Goal: a lattice parameter a of 6.32 Å (within 0.07 Å) for ZnO (P4_2/mnm), reached by changing the share of O replaced by Se. Calculations were done with PBE in VASP. Runs were only possible at 0, 25, 50, 75 and 100 %.

At 75 %, the first calculation gave 6.65 Å. The value was above the target. Since the direction was not yet known, we tried 50 % next and got 6.34 Å. It lay within the tolerance, and the search stopped there.